We determine the thickness of a film with (0001) faces at which NbMo2 (CdI2 type) attains a density of states near the Fermi level of 1.000 states/eV per atom to within 0.020 states/eV per atom, using rVV10 in VASP. The structures used here were obtained from an earlier relaxation with PBE. Calculations are available only at 5.6, 8.4, 11.2 and 14 Å.

The first run, at 5.6 Å, gives 1.285 states/eV per atom. The opening run at the edge of the range produced a value that is too high. With one side excluded, the search continues at 8.4 Å, which yields 0.992 states/eV per atom. This lies within the tolerance, and the search ends after two runs.